### Search for a target mean nearest-neighbour distance among crystals of four elements

We looked for a mean nearest-neighbour distance of 2.231 Å, within 0.030 Å, among 10 crystals of four elements. One candidate at a time was calculated with PW91 in SIESTA 5.4.2.

The table below gives the known mean atomic mass for each candidate.

| candidate | structure | mean atomic mass (u) |
|---|---|---|
| Na2Mg2GeSe | Pmm2 | 41.03 |
| Y2TaNbO8 | C2 | 48.30 |
| LiCr4SbO8 | I-4m2 | 33.19 |
| In3SbAsP | Pm | 95.35 |
| BaCaTi2O6 | P4mm | 36.91 |
| Zr3Hf2TiN4 | Cm | 73.45 |
| Hf2MoCN2 | Imm2 | 82.16 |
| YNi2B2C | I4/mmm | 39.99 |
| HfTiPb2O6 | Amm2 | 73.68 |
| Sr2ScVO6 | I4/m | 36.71 |

In earlier results for crystals of four elements, crystals whose mean atomic mass is higher mostly have a larger mean nearest-neighbour distance. We rely on this trend when selecting candidates.

The first candidate was YNi2B2C, with a mean nearest-neighbour distance of 1.866 Å. The value was too low. The next candidate, Zr3Hf2TiN4, has a higher mean atomic mass of 73.45 u, and it gave 2.191 Å. From the last two results, a linear estimate puts the target at a mean atomic mass of roughly 77.57 u. Among those left, HfTiPb2O6 is nearest with 73.68 u. It yielded 2.062 Å. Contrary to the rule of thumb, HfTiPb2O6 moved the result away from the target. Factors other than the mean atomic mass must also play a part. With the result below the target, we turned to Hf2MoCN2, whose mean atomic mass of 82.16 u is higher. It yielded 2.212 Å. It is therefore the crystal that was looked for. The search required four runs.